Using rev-vdW-DF2 in CP2K, I look for the pressure at which SrCN2 (R-3m) reaches a volume per atom of 15.944 Å³, within 0.090 Å³. Runs are available at 0, 2, 4, 6 and 8 GPa and at no other settings.

My first run is at 0 GPa. It gives 17.412 Å³. The value so far is too high. Since pressure lowers the volume per atom, I moved to 4 GPa, which gives 16.391 Å³.

A linear estimate from the two latest runs gives about 5.8 GPa. The closest setting I can use is 6 GPa. It gives 15.980 Å³. The value is close enough to 15.944 Å³, so I end the search after three runs.